### The band gap of MoS2 (R3m) as a function of biaxial strain in the (0001) plane

We want to find the biaxial strain in the (0001) plane at which the band gap of MoS2 (R3m) comes to 0.799 eV, to within 0.005 eV, and use PBE calculations in PySCF 2.15.1 for this purpose. These calculations start from structures relaxed with PBE+D3(BJ), not with the method used for the properties themselves. We cannot choose the setting freely, because runs are possible only at -3, -2, -1 and 0 %.

A first calculation at 0 % yields 0.770 eV. Since the first run, made at the end of the range, gave a value that was too low, every setting that could raise it lies on the same side. We take -2 % next and find 0.830 eV. The linear estimate from the last two runs is about -1.0 %. The nearest available setting is -1 %, and there the value is 0.796 eV. This agrees with the target within the tolerance, which concludes the search.